Here we look for a crystal with a bulk modulus of 72 GPa, within 2 GPa, among 14 crystals that contain sulfur. One candidate at a time is calculated with PET-OMAD-S using UPET.

From earlier calculations we already know the volume per atom of each candidate. The table lists them.

```
candidate,structure,volume per atom (Å³)
CuS,zinc blende,16.840
PtSn3S8,R-3m,22.413
Zn8Te4Se3S,I-4m2,24.689
Zn3Hg3TeSe2S3,P31m,24.628
Ba2TeS,P4/mmm,37.251
Cu2SnS3,Cm,19.562
Zn5SeS4,Cm,19.808
Cu4TeSeS2,R3m,19.124
La3PbS4,Pm-3m,24.851
InCuTeS,R3m,25.565
PtS,P4_2/mmc,18.294
GeSn2S3,P-3m1,22.006
ZnPb2Te2S,P-3m1,26.978
NaYS2,R-3m,22.090
```

Earlier results for crystals that contain sulfur show that those with a larger volume per atom mostly have a lower bulk modulus. We can use this to guide the choice.

We begin with CuS. Its calculated bulk modulus is 93 GPa. The value lies above the target. A crystal with a larger volume per atom is therefore next: GeSn2S3, whose volume per atom is 22.006 Å³. It gives 63 GPa. Next, we draw a straight line through the last two results. It meets the target near a volume per atom of 20.456 Å³, so we take Zn5SeS4, the closest remaining candidate at 19.808 Å³, and get 73 GPa. At 73 GPa, Zn5SeS4 meets the target, and the search is complete after three runs.